# Which strain along [001] under uniaxial stress gives Al7As2P3N2 (Imm2) the wanted volume per atom

The volume per atom of Al7As2P3N2 (Imm2) depends on the strain along [001] under uniaxial stress. Which strain along [001] under uniaxial stress gives 18.081 Å³, within 0.010 Å³? PET-OMat-S calculations in UPET are used to find out. Runs are available only at 0, +1, +2 and +3 %.

Run 1 at 0 % gives 17.929 Å³. Current value: too low. It is known that stretching a crystal usually gives it more volume. That points to +1 %, which gives 17.985 Å³. The last two runs, joined by a straight line, point to about +2.7 %. The closest available setting is +3 %, which gives 18.110 Å³. The results at +1 % and +3 % bracket the target. The next run is at +2 %, which lies between. Result: 18.049 Å³. No setting meets the target. The target of 18.081 Å³ lies between the results for +2 % and +3 %, but neither is within the tolerance. The closest is +3 %, with 18.110 Å³. A straight line between the two results reaches 18.081 Å³ at about +2.5 %.